# Finding the shear strain between [110] and [001] at which SmSbTe (P4/nmm) reaches a given density of states near the Fermi level

At which shear strain between [110] and [001] does the density of states near the Fermi level of SmSbTe (P4/nmm) come to 0.985 states/eV per atom, to within 0.001 states/eV per atom? We answer this question with r2SCAN calculations in VASP. The geometries were not optimized anew: they had been relaxed beforehand with PBEsol. Only the settings 0, +0.75, +1.5 and +2.25 % may be used for runs. Intermediate values are not accessible.

Starting at +0.75 %, we obtain 0.987 states/eV per atom. This value is too high. One run alone cannot show which way to go, so we next calculate at +2.25 %, with the result 0.982 states/eV per atom.

From a linear estimate based on the last two runs, the target should be reached at about +1.35 %. The run at +1.5 %, the nearest possible setting, gives 0.985 states/eV per atom. The result is within the tolerance, so the target of 0.985 states/eV per atom is met and no further runs are needed.